Among 8 crystals of three elements, we look for one whose formation energy equals -2.7112 eV/atom, within 0.1000 eV/atom, calculating one candidate after another with r2SCAN in the unnamed plane-wave code. Earlier calculations give the mean nearest-neighbour distance of each candidate, as listed below.

| candidate | structure | mean nearest-neighbour distance (Å) |
|---|---|---|
| HfMoSi | P3m1 | 2.526 |
| Ge3Sn3As8 | R3 | 2.512 |
| SrZrO2 | R3m | 2.141 |
| Nb4VN5 | I4/mmm | 2.146 |
| SrGa2Pt3 | P6/mmm | 2.686 |
| Y3Zn2Pd | P4/mmm | 3.048 |
| HfWO5 | Pmc2_1 | 1.842 |
| Al2AuPt | P2_1/c | 2.522 |

The choice follows a trend in earlier results for crystals of three elements: where the mean nearest-neighbour distance is larger, the formation energy is mostly higher as well.

First, we calculate Al2AuPt and obtain -0.7372 eV/atom. Since the value is too high, the next choice is HfWO5, with a smaller mean nearest-neighbour distance of 1.842 Å. The calculation returns -2.6533 eV/atom. That identifies the crystal in question, which ends the search after two runs.